Selecting from crystals of space group P3m1 by density

Task: find which of 14 crystals of space group P3m1 had a density of 5.25 g/cm³, within 0.30 g/cm³. The density was calculated with RPBE in VASP 6.6.1, one candidate at a time. The mean atomic mass of each candidate was already known:

| candidate | mean atomic mass (u) |
|---|---|
| TaWC | 125.60 |
| Ag2AuSb | 133.62 |
| AlBAs2 | 46.91 |
| Pb2TeSe | 155.24 |
| MgSiSbN | 47.04 |
| Zn2SeS | 60.45 |
| CdGeAsN | 68.49 |
| ZrSiC2 | 35.83 |
| MgHgSe2 | 95.71 |
| TiTaN | 80.94 |
| WPN | 76.27 |
| Si3Ge3Sn2 | 67.45 |
| AlBP2 | 24.93 |
| AlBN2 | 16.45 |

For crystals of space group P3m1, earlier results showed mean atomic mass and density rising together: where the mean atomic mass was higher, the density was mostly higher as well. The candidates were chosen accordingly.

First candidate: Zn2SeS. Its density came out as 4.41 g/cm³.

Since the value was too low, the next candidate needed a higher mean atomic mass. CdGeAsN, at 68.49 u, was run and gave 5.41 g/cm³.

That matched the target of 5.25 g/cm³ within the tolerance, and the search among crystals stopped here.